Goal: a minimum direct gap of 2.08 eV for WSiSn2O8 (R3m), within 0.01 eV, by choice of pressure. The runs are done with PBEsol in VASP 6.6.1. The calculations can be set up for the following settings and no others: 0, 0.5, 1 and 2 GPa.

A first run at 0 GPa returns 2.04 eV. The first result, taken at an end of the range, was too low. This leaves only one direction open. Running with 0.5 GPa gives 2.06 eV. From the last two runs, a linear estimate gives roughly 1.00 GPa. The nearest setting is 1 GPa, with a result of 2.08 eV. This falls within the tolerance. The search is complete after three runs.